Density of Sc4Ti3O12 (R-3) as a function of share of Ti replaced by Zr, and where it meets the target

At what share of Ti replaced by Zr does the density of Sc4Ti3O12 (R-3) come to 4.111 g/cm³, within 0.020 g/cm³? The runs below, done with PBE in VASP 6.6.1, answer this. I should say that runs are possible at 0, 33.3, 66.7 and 100 % and at nothing in between.

The first run, at 100 %, gave 4.587 g/cm³.

The first run was at one end of the available settings, and its result came out too high. That leaves only the settings on one side, so the next run used 33.3 %, which gives 4.248 g/cm³.

Drawing a straight line through the last two results puts the target at roughly 6 %. The closest setting I could use was 0 %, and it gave 4.120 g/cm³.

This result is close enough to 4.111 g/cm³, so no further runs are needed. The search took three runs in total.